Question: at which strain along [100] under uniaxial stress does the minimum direct gap of KLaSn2O6 (P4/mmm) come to 2.93 eV, within 0.01 eV? I answer it with r2SCAN calculations in GPAW. I can only run the calculation at -2.4, -1.2, 0, +1.2 and +2.4 %.

First run, at 0 %: 2.86 eV. The result is too low. With only one point I do not know which way to move, so I run +2.4 %: 2.71 eV. Drawing a straight line through the last two results, I expect the target at about -1.1 %. At -1.2 %, the nearest setting, the result is 2.93 eV. That is within the tolerance, so I stop here.

Below are all runs, in the order in which I ran them.

| strain (%) | minimum direct gap (eV) |
|---|---|
| 0 | 2.86 |
| 2.4 | 2.71 |
| -1.2 | 2.93 |